This search looks for the biaxial strain in the (110) plane at which the mean nearest-neighbour distance of GaN (zinc blende) equals 1.9107 Å, to within 0.0020 Å. All runs are done with PET-MAD-S 1.6 in UPET 0.3.1. The available settings are -3, -2, -1 and 0 %, and no others can be run.

A first run at 0 % gives 1.9473 Å. The current result is too high, and stretching a crystal usually moves its atoms apart. The search therefore continues with −2 %, which gives 1.9209 Å. A straight line through the last two runs reaches the target at about −2.8 %. The nearest available setting is −3 %, which gives 1.9093 Å. That meets the target within the tolerance, so the search finishes with three runs.

The runs above are gathered in one table, in the order of calculation.

```
strain (%)  mean nearest-neighbour distance (Å)
0                                        1.9473
−2                                       1.9209
−3                                       1.9093
```